The question is which of 8 crystals of space group R3 reaches a transverse speed of sound of 2.4 km/s, with a tolerance of 0.1 km/s. Candidates are calculated individually with r2SCAN in the unnamed code. The table lists the volume per atom of each candidate, taken from earlier calculations.

```
candidate   volume per atom (Å³)
ScAl2InO6                   10.0
Cd6Se5S                     28.3
Y3Au3Se4S2                  26.3
Zn6Se5S                     22.2
LaScFeBiO6                  12.9
Hg6Se5S                     29.0
Mg6Se5S                     25.7
Lu2MgHfO6                   12.4
```

The candidates are crystals of space group R3. For such crystals of space group R3, earlier results link a larger volume per atom with a lower transverse speed of sound in most cases. The choice relies on this link.

For the first candidate, ScAl2InO6, the transverse speed of sound comes out as 4.6 km/s. The result is too high, so the next candidate has a larger volume per atom: Y3Au3Se4S2, at 26.3 Å³. It gives 1.5 km/s. Fitting a straight line to the last two points gives a target volume per atom near 21.6 Å³. Zn6Se5S, with 22.2 Å³, is the nearest candidate left and gives 2.4 km/s. Zn6Se5S meets the target with 2.4 km/s, after three runs in total.